At which pressure does the lattice parameter a of Sn2Se3S (P3m1) come to 3.72 Å, within 0.01 Å? This is determined with SevenNet-0+D3(BJ) in SevenNet. Calculations are available for 0, 1.5, 3, 4.5 and 6 GPa only.

The search is started at 0 GPa, which gives 3.80 Å. It is known that pressure usually shortens the lattice parameters. As the current value is too high, 3 GPa is run next and gives 3.76 Å. The target is estimated at about 6.0 GPa by a straight line through the last two points. A run at 6 GPa, the nearest available setting, gives 3.72 Å. The target is thus met within the tolerance after three runs.